### Screening crystals that contain gallium for a target minimum direct gap

To find a minimum direct gap of 2.09 eV, within 0.08 eV, among 11 crystals that contain gallium, we calculate the minimum direct gap of single candidates in turn, with PBE in Quantum ESPRESSO. We did not relax the structures with the same method: that step had already been done with PBEsol.

The following table gives the mean atomic mass of all candidates, known before the search begins.

| candidate | mean atomic mass (u) |
|---|---|
| Ga4In3P7 (R3m) | 60.01 |
| YSc3Ga3In2N9 (P31m) | 43.81 |
| GaAlN2 (Pmn2_1) | 31.18 |
| Cs4NbGaCl12 (R-3m) | 62.20 |
| ScGa2N3 (Cm) | 37.74 |
| GaBAs2 (R3m) | 57.59 |
| AlGa2As3 (Imm2) | 65.20 |
| GaInCu2S4 (I-4) | 54.98 |
| Sr2GaSbO6 (P4/mbm) | 46.27 |
| GaIn2N3 (Cm) | 56.90 |
| Ga3InAs4 (P-4m2) | 77.96 |

Earlier results for crystals that contain gallium show that those with a higher mean atomic mass mostly have a smaller minimum direct gap. We use this to guide the choice.

We begin with GaInCu2S4, for which the calculation gives 0.41 eV.

Since we are below the target, we choose a crystal with a lower mean atomic mass. GaAlN2, at 31.18 u, gives 2.95 eV.

A straight line through the last two results puts the target at a mean atomic mass of about 39.24 u. Among the crystals left, ScGa2N3 comes nearest, with 37.74 u, and it gives 2.24 eV.

Joining the last two results by a straight line, we expect the target at a mean atomic mass near 39.13 u. The closest remaining candidate is YSc3Ga3In2N9 (43.81 u), which gives 2.07 eV.

That is close enough to the target of 2.09 eV, so this crystal is our answer.